**Crystals that contain hafnium screened for a wanted minimum direct gap**

Among 8 crystals that contain hafnium, we looked for a minimum direct gap of 2.0 eV, within 0.1 eV. The minimum direct gap was computed with rVV10 in Quantum ESPRESSO 7.5 for one candidate at a time. Earlier calculations provide the mean nearest-neighbour distance for all candidates. The table lists them.

```
candidate     structure  mean nearest-neighbour distance (Å)
HfSi2O6            C222                               1.6677
HfSnO4             Cmmm                               2.1024
HfPtSi     half-Heusler                               2.6636
HfCl4              P2/c                               2.3959
HfPtS4             P2/m                               2.4822
HfS2          CdI2 type                               2.5665
MgHfAs2           I-42d                               2.6284
HfO2           P4_2/nmc                               2.0716
```

Among crystals that contain hafnium, a larger mean nearest-neighbour distance mostly goes with a smaller minimum direct gap, according to earlier results. This trend guided the search. The first candidate is HfPtS4. Its minimum direct gap is 0.9 eV. The result falls short of the target. HfSnO4, with its smaller mean nearest-neighbour distance of 2.1024 Å, gives 2.0 eV. This crystal meets the target of 2.0 eV, and the search ends.